Finding the thickness of a film with (110) faces that gives Ga2AsP (I-42d) a wanted minimum direct gap

The aim is to find the thickness of a film with (110) faces at which Ga2AsP (I-42d) has a minimum direct gap of 1.20 eV, to within 0.02 eV. Runs are made with PBE+D3 in GPAW 26.7.0. All structures used here come from an earlier relaxation with PBEsol. The available settings are 5.9, 9.8, 13.7 and 17.7 Å. Runs at other values are not possible.

The first run, at 5.9 Å, gives 0.56 eV.

Next run: 9.8 Å, which gives 1.19 eV. It was chosen because the first run used a setting at one end of the range and gave too low a value, so all remaining candidates lie on one side.

With this, the target 1.20 eV is met within the tolerance. The search is complete.